Using SIESTA with PBEsol, candidates from 11 crystals of space group R3m that contain tin are calculated one by one until one has a mean nearest-neighbour distance of 2.41 Å within 0.03 Å. Already known for every candidate is its mean atomic mass, given here.

```
candidate    mean atomic mass (u)
Ag3Pd3Sn2                  110.04
Li4InAu2Sn                  81.90
In3Au2Sn                   142.85
Ge4SnTe2Se3                 90.13
Si7Ge3Sn4                   63.52
Si4Ge4SnC                   53.36
WSiSn2O8                    48.11
Cu2Ag3PdSn2                 99.32
CuSnSb2                    106.44
SiSnC2                      42.70
SnTe                       123.16
```

Among crystals of space group R3m that contain tin, earlier results show that a higher mean atomic mass mostly goes with a larger mean nearest-neighbour distance, and the choice follows this.

For Li4InAu2Sn, the first candidate, the mean nearest-neighbour distance is 2.80 Å.

With the value too high, WSiSn2O8 is tried next for its lower mean atomic mass of 48.11 u. Result: 1.77 Å.

From the last two results, a straight line points to a mean atomic mass near 69.11 u. Running Si7Ge3Sn4, at 63.52 u, gives 2.48 Å.

Linear estimate: a mean atomic mass near 62.00 u. The closest remaining candidate is Si4Ge4SnC at 53.36 u, which yields 2.33 Å.

After four runs, the search ends with no crystal found. The rule behind the search, together with the results obtained, places the wanted mean atomic mass between 53.36 u and 63.52 u. None of the remaining untried candidates lies there. Closest: Si7Ge3Sn4, with 2.48 Å.